The target is a band gap of 2.707 eV, within 0.100 eV, among 12 crystals of three elements. We evaluate the candidates singly with mTASK in VASP. A relaxation with HSE06 precedes these calculations and fixes the structures.

For every candidate, we know the mean atomic mass in advance, as the table shows.

| candidate | structure | mean atomic mass (u) |
|---|---|---|
| MgSiAs2 | I-42d | 51 |
| Cu2SiS3 | Cmc2_1 | 42 |
| CdSnO3 | R3c | 56 |
| Li9BiSb2 | Immm | 43 |
| Zn2PbO4 | Cmmm | 57 |
| Nb6PbO16 | Amm2 | 44 |
| AlBiO3 | R3c | 57 |
| Ca7MgC16 | Fmmm | 21 |
| GaBN2 | P3m1 | 27 |
| AlCuO2 | R-3m | 31 |
| SnSiO4 | P6_3 | 35 |
| ScAl3N4 | P-43m | 23 |

The choice follows a trend in earlier results for crystals of three elements: a higher mean atomic mass usually comes with a smaller band gap.

1. We begin with CdSnO3, which gives 2.411 eV.
2. Since the value lies below the target, we choose a lower mean atomic mass and calculate MgSiAs2 (51 u), which gives 2.415 eV.
3. The value falls short, so we move to Nb6PbO16, with a lower mean atomic mass of 44 u. It returns 2.752 eV.

That matches the target of 2.707 eV, and the search stops after three runs.